**Finding the pressure that sets the volume per atom of VGaPb2O6 (P4/mmm)**

We look for the pressure at which VGaPb2O6 (P4/mmm) has a volume per atom of 11.52 Å³. A deviation of up to 0.04 Å³ is accepted. Each run is a PBE calculation with Quantum ESPRESSO. The list of possible settings is fixed: 0, 4, 8 and 12 GPa. Runs at other settings are not possible.

The first run, at 0 GPa, gives 12.07 Å³.

The last result is too high. The relevant physics is that pressure lowers the volume per atom. 8 GPa lies on the side this suggests. Its result is 11.53 Å³.

The result falls within the tolerance. The search is done, with two runs in total.